Which of the films with (11-20) faces has the wanted ionisation energy

The search covers 12 films with (11-20) faces and seeks an ionisation energy of 5.6 eV, within 0.1 eV. Each step is one r2SCAN+D4 calculation in the unnamed code. Structures had been relaxed with r2SCAN before these calculations. The band gap of each candidate is known from earlier calculations and listed below.

```
candidate,crystal structure,film,band gap (eV)
Be4CdSe2S3(11-20),R3m,5.4 Å,2.89
Al2In2P3N(11-20),P3m1,5.8 Å,1.35
Cd3SeS2(11-20),P-3m1,7.7 Å,0.61
MgS2(11-20),R-3m,15.9 Å,1.40
MgZnSe2(11-20),P3m1,6.2 Å,3.05
HgZnTe2(11-20),R3m,8.9 Å,1.42
GaInAs2(11-20),R3m,8.3 Å,1.37
Zn2BeSe2S(11-20),P3m1,9.5 Å,2.81
ZnHgTeSe(11-20),P3m1,6.4 Å,1.82
GaInBiAs(11-20),R3m,11.0 Å,0.57
CaSb2O6(11-20),P-31m,8.0 Å,2.36
ZnSe(11-20),wurtzite,8.1 Å,2.69
```

For films with (11-20) faces, a larger band gap has mostly gone with a higher ionisation energy in earlier results, and the choice follows this.

1. Starting with CaSb2O6(11-20), the calculation gives 7.4 eV.
2. The value exceeds the target, so the choice moves to a smaller band gap. GaInBiAs(11-20) (0.57 eV) gives 4.6 eV.
3. By a straight line through the last two points, the target lies near a band gap of 1.21 eV. Al2In2P3N(11-20), with 1.35 eV, comes closest and gives 5.6 eV.

That is the crystal we were looking for, found after three runs.